To find a minimum direct gap of 0.6 eV within 0.1 eV among 13 crystals of space group Pmc2_1, we calculated the candidates one at a time with r2SCAN in VASP. Earlier calculations have already provided the formation energy for all candidates. They are:

```
candidate  formation energy (eV/atom)
HgCdTe2                       −0.3695
ScInN2                        −1.0206
ZnCdSeS                       −0.8186
LiInSnO4                      −1.9753
Al2PN                         −1.0072
GaInN2                        −0.3715
Ga2PN                         −0.4145
MgZnSe2                       −1.1454
LiHS                          −0.8927
LiTeH                         −0.4971
GaAlN2                        −1.1831
NaInSnO4                      −1.8996
Si3Ge                          0.0220
```

Among crystals of space group Pmc2_1, a higher formation energy has mostly gone with a smaller minimum direct gap in earlier results, and the search uses that as a guide. The search begins with LiInSnO4, at 2.7 eV. Too high. We move to a higher formation energy and try LiHS (−0.8927 eV/atom), which gives 4.0 eV. That went the wrong way: LiHS is further from the target, which shows that the formation energy doesn't decide everything. We carry on. Since that is too high, we pick HgCdTe2, whose formation energy is higher at −0.3695 eV/atom. Its result is 0.3 eV. A straight line through the last two results puts the target at a formation energy of about −0.4119 eV/atom. Of the crystals left, Ga2PN comes nearest (−0.4145 eV/atom) and gives 0.6 eV. This crystal is the one we were after, and the search ends.